## Searching among crystals that contain niobium for a crystal with a chosen formation energy

Which of 13 crystals that contain niobium has a formation energy of -0.4409 eV/atom, to within 0.1000 eV/atom? The formation energy is calculated for one candidate after another with PBE in VASP 6.6.1. Earlier calculations already provide mean nearest-neighbour distance for all candidates, summarised in this table.

| candidate | structure | mean nearest-neighbour distance (Å) |
|---|---|---|
| TiNbRu2 | Pmma | 2.6464 |
| Hf2Nb2MoC5 | R-3m | 2.2504 |
| YNb | R-3m | 3.2060 |
| Sr4ScNbO8 | C2/m | 2.1494 |
| NbGeO4 | R-3m | 2.0994 |
| BaCaNbFeO6 | F-43m | 2.1673 |
| Zr3HfNb2C3N3 | P31m | 2.2511 |
| YNbO4 | I4_1/a | 1.9598 |
| Nb3S4 | P6_3/m | 2.4818 |
| Na2TaNbO6 | R3 | 2.0261 |
| TaNb4W8Mo | Amm2 | 2.7530 |
| TaNbMo2P4 | Imm2 | 2.4853 |
| Nb6CN2 | P-31m | 2.1725 |

Earlier results for crystals that contain niobium show that those with a larger mean nearest-neighbour distance mostly have a higher formation energy. This guides the choice among the candidates.

1. The first candidate is YNb, with a formation energy of 0.4866 eV/atom.
2. Since the result is too high, TaNb4W8Mo is chosen next for its smaller mean nearest-neighbour distance of 2.7530 Å, and it gives -0.0678 eV/atom.
3. Next, Nb3S4 is chosen, since its mean nearest-neighbour distance of 2.4818 Å lies nearest to the 2.4481 Å given by a straight line through the last two results. It gives -1.1493 eV/atom.
4. Joining the last two results by a straight line gives a mean nearest-neighbour distance of about 2.6594 Å. TiNbRu2, with 2.6464 Å, is nearest among those left and yields -0.4797 eV/atom.

With this result the crystal that was looked for has been found.